## Screening crystals that contain platinum for a wanted Young's modulus

Goal: among 10 crystals that contain platinum, find one with a Young's modulus of 42 GPa (tolerance 5 GPa). Each candidate is calculated separately in UPET at the PET-OMat-S level. Each candidate already has a calculated volume per atom. These are:

```
candidate   structure  volume per atom (Å³)
CoPt7Si8           Pm                14.851
FeNi5Pt2       P4/mmm                12.187
PdPtSi2            Pm                15.215
Cu3Pt3Si2        Pmmm                13.503
NiPdPtSi6        Imm2                15.355
CoPt        NiAs type                13.584
Cu3AgPt2         P3m1                14.183
Ni2CuPt         P-6m2                12.556
NiPd2PtSi2      P-4m2                14.963
GaCu6Pt        P4/mmm                12.725
```

Guide for the choice: in earlier results for crystals that contain platinum, a larger volume per atom mostly comes with a lower Young's modulus. First candidate: CoPt, with a Young's modulus of 248 GPa. The result is above target. Next comes NiPdPtSi6, whose volume per atom is larger at 15.355 Å³, and it gives 40 GPa. Match found. The search ends with this crystal.